The goal is to find the pressure at which the volume per atom of Ta5Ge3Sn3C5 (P3m1) comes to 16.61 Å³, give or take 0.06 Å³. The tool for this is rev-vdW-DF2, run in VASP. Runs were possible at a fixed set of values, namely 0, 2, 4 and 8 GPa.

The search begins at 0 GPa, which gives 17.78 Å³. A known effect guides the next step: pressure lowers the volume per atom. The value so far is too high. So the search moves to 2 GPa. That run gives 17.45 Å³. Drawing a straight line through the last two results points to about 7.1 GPa. The closest setting we can use is 8 GPa. It gives 16.63 Å³. This meets the target closely enough, and the search ends.